On the biaxial strain in the (001) plane needed for a given volume per atom in TiMnPb2O6 (P4/mmm)

To find the biaxial strain in the (001) plane that brings the volume per atom of TiMnPb2O6 (P4/mmm) to 12.23 Å³ within 0.03 Å³, runs with PBE in VASP 6.6.1 are made at several settings. Runs could be performed at -2, -1, 0, +1 and +2 % and at no other settings.

At 0 %, the first run yields 12.07 Å³. The value so far was too low. Since stretching a crystal usually gives it more volume, the next run moved to +1 %, which gave 12.21 Å³. Since this is within the tolerance of the target value, the search was complete after two runs.